## Adjustment of strain along [1-100] under uniaxial stress toward a set density for Cd6Te4SeS (P3)

The target was a density of 5.586 g/cm³ for Cd6Te4SeS (P3), within 0.004 g/cm³, reached by varying the strain along [1-100] under uniaxial stress. The calculations used r2SCAN in VASP. Runs were possible only at -2.4, -1.2, 0, +1.2 and +2.4 %.

A first calculation at +2.4 % returned 5.502 g/cm³.

The value so far was too low. Since stretching a crystal usually lowers its density, the next run used +1.2 %, which gave 5.519 g/cm³.

A straight line through the two latest runs gave about −3.5 % for the target, so the next run was at −2.4 %, the closest available. It gave 5.585 g/cm³.

The tolerance was met at this point, and the search for 5.586 g/cm³ was complete.

The runs were carried out in the following order.

```
strain (%)	density (g/cm³)
2.4	5.502
1.2	5.519
-2.4	5.585
```